For Hf (hcp) I look for the pressure at which the phonon-limited resistivity at 300 K comes to 28.7 μΩ cm, within 0.1 μΩ cm, using PBEsol calculations in the unnamed plane-wave code. For this question I work with the settings 0, 1, 2 and 4 GPa only, because those are the ones at which a run can be done.

Starting at 0 GPa, I find 29.7 μΩ cm. My first run used a setting at one end of the range, and the value came out too high. That leaves settings on one side only, so I try 2 GPa next, which gives 29.1 μΩ cm. Drawing a straight line through the last two results, I expect the target near 3.3 GPa. I take the closest available setting, 4 GPa, and get 28.7 μΩ cm. That is within the tolerance, so I stop here.